### Locating a prescribed phonon-limited resistivity at 300 K among crystals that contain ruthenium

Of 11 crystals that contain ruthenium, one with a phonon-limited resistivity at 300 K of 3.66 μΩ cm, within 0.70 μΩ cm, is sought. Each candidate is calculated in turn with PBEsol in the unnamed plane-wave code. Earlier calculations give the following values of Fermi velocity for the candidates.

| candidate | structure | mean Fermi velocity (×10⁵ m/s) |
|---|---|---|
| TaCo2Ru | P4/mmm | 3.3 |
| AlAgPtRu | F-43m | 3.3 |
| Cu2Ru | Immm | 3.7 |
| TaRuWMo | F-43m | 4.0 |
| AgIrRuMo | P3m1 | 4.8 |
| AlCuIrRu | P3m1 | 3.8 |
| AlRu | NiAs type | 5.7 |
| NiIrRu2 | P3m1 | 3.9 |
| RhRu | P-3m1 | 4.6 |
| Al2PtRu | P4/mmm | 7.8 |
| PtRu | P4/nmm | 5.4 |

Earlier results for crystals that contain ruthenium show that those with a higher Fermi velocity mostly have a lower phonon-limited resistivity at 300 K. This guides the choice among the candidates. For Cu2Ru, the first candidate, the phonon-limited resistivity at 300 K is 11.74 μΩ cm. Too high, so a crystal with a higher Fermi velocity is next: AgIrRuMo, with Fermi velocity 4.8 ×10⁵ m/s. It gives 14.96 μΩ cm. Result for AgIrRuMo: further from the target, against expectation from Fermi velocity. The search continues nonetheless. Since the last result is too high, the next candidate has a higher Fermi velocity: AlRu, at 5.7 ×10⁵ m/s, giving 7.27 μΩ cm. Too high. Next candidate, higher in Fermi velocity: Al2PtRu (7.8 ×10⁵ m/s), with 3.25 μΩ cm. This meets the target of 3.66 μΩ cm, so the search ends with this crystal.